Which of 10 crystals that contain zirconium had a volume per atom of 13.14 Å³, to within 0.10 Å³, was determined by calculating one candidate at a time with r2SCAN in the unnamed plane-wave code.

The candidates and their known values of mean atomic mass were as follows.

```json
[
  {"candidate": "SrZrAl2O6 (I-42m)", "mean atomic mass (u)": 33},
  {"candidate": "Zr2BC (P-3m1)", "mean atomic mass (u)": 51},
  {"candidate": "Sr2ZrTiO6 (I4/m)", "mean atomic mass (u)": 41},
  {"candidate": "ZrH (P4_2/mmc)", "mean atomic mass (u)": 46},
  {"candidate": "Ba2ZrHfO6 (Fm-3m)", "mean atomic mass (u)": 64},
  {"candidate": "Zr2Mo2SiC3 (P6_3mc)", "mean atomic mass (u)": 55},
  {"candidate": "ZrGe3Sn2O9 (P-3m1)", "mean atomic mass (u)": 46},
  {"candidate": "Zr2NbCN2 (P-3m1)", "mean atomic mass (u)": 53},
  {"candidate": "ZrTiNb2Si4 (Pmm2)", "mean atomic mass (u)": 55},
  {"candidate": "Zr2HfTiO8 (P2/m)", "mean atomic mass (u)": 45}
]
```

The choice of candidates followed earlier results for crystals that contain zirconium, in which a higher mean atomic mass mostly came with a larger volume per atom.

SrZrAl2O6 was calculated first and gave 10.14 Å³. A result that low called for a higher mean atomic mass. The next candidate, Zr2BC, with a mean atomic mass of 51 u, gave 13.85 Å³. The value lay above the target. ZrH, with a lower mean atomic mass of 46 u, was calculated next and gave 13.11 Å³. This was the crystal that had been looked for, and the search ended.